## Among crystals of space group Fm-3m: a crystal with a target maximum zone-centre phonon frequency without LO shift

Among 12 crystals of space group Fm-3m, the one with a maximum zone-centre phonon frequency without LO shift of 318.7 cm⁻¹, within 20.0 cm⁻¹, is sought. The maximum zone-centre phonon frequency without LO shift is calculated for one candidate at a time, with PBE in Quantum ESPRESSO.

For each candidate, volume per atom has already been calculated. The results are given in the table.

\begin{tabular}{lr}
\hline
candidate & volume per atom (Å³) \\
\hline
Cs2PdCl6 & 32.740 \\
Ba2NiMoO6 & 13.379 \\
Cs2GeF6 & 21.625 \\
Ba2ZrTiO6 & 14.039 \\
Cs2PbCl6 & 35.372 \\
Cs2ScAgCl6 & 29.701 \\
Cs2AgBiCl6 & 32.808 \\
Rb2TeF6 & 21.664 \\
Ba2CoMoO6 & 13.391 \\
Ba2ZrPbO6 & 15.672 \\
ScF3 & 9.559 \\
Cs2YAgF6 & 20.665 \\
\hline
\end{tabular}

Earlier results for crystals of space group Fm-3m show that those with a larger volume per atom mostly have a lower maximum zone-centre phonon frequency without LO shift. This is used to guide the choice.

The search begins with Cs2GeF6. It gives 551.2 cm⁻¹.

The value is too high. The next candidate, Cs2PdCl6, has a larger volume per atom (32.740 Å³). For it, 318.4 cm⁻¹ is obtained.

The crystal sought has therefore been found.